At which share of C replaced by Ge does the lattice parameter a of C (diamond) reach 3.818 Å, within 0.100 Å? Calculations with MACE-MPA-0 in MACE can answer this. Runs were possible at a fixed set of settings only. These were 0, 12.5, 50, 87.5 and 100 %.

A first calculation at 100 % gives 5.719 Å. The first run sat at one end of the range of settings, and its value was too high. That leaves only settings on one side. The next run uses 50 %. It gives 4.624 Å.

A linear estimate from the last two results points to about 13 %. We run the closest setting, 12.5 %, and get 3.842 Å. Done. At 12.5 %, we get 3.842 Å. In total, the search needed three runs.